Using rev-vdW-DF2 in VASP 6.6.1, we calculate the mean nearest-neighbour distance of 8 crystals that contain oxygen one by one until a value of 2.0396 Å, within 0.0200 Å, is found. The table below lists the known mean atomic mass of every candidate.

| candidate | mean atomic mass (u) |
|---|---|
| CdSn3O4 (C2/m) | 67 |
| MgGeO3 (P4mm) | 29 |
| BaSn2O3 (P4/nmm) | 70 |
| LaFeO3 (P4mm) | 49 |
| CuSn7O8 (Cm) | 64 |
| Sc6In2O (Fm-3m) | 57 |
| MgZnSnO3 (P4mm) | 43 |
| Sn2S3O12 (R-3) | 31 |

For crystals that contain oxygen, earlier results indicate that the mean nearest-neighbour distance is mostly larger when the mean atomic mass is higher. The search makes use of this.

The first candidate is CdSn3O4, with a mean nearest-neighbour distance of 2.2040 Å.

Since the result is too high, the next candidate should have a lower mean atomic mass. We choose Sc6In2O, with 57 u, and obtain 2.4195 Å.

Against the expected trend, Sc6In2O moves the result away from the target, which shows that the mean atomic mass is not all that counts. We continue the search. Since the result is too high, the next candidate should have a lower mean atomic mass. We choose Sn2S3O12, with 31 u, and obtain 1.5712 Å.

From the last two results, a linear estimate suggests a mean atomic mass of about 45 u. We therefore calculate MgZnSnO3, whose mean atomic mass of 43 u is the closest left, and obtain 2.0465 Å.

With this result, the crystal sought has been found, after four runs in total.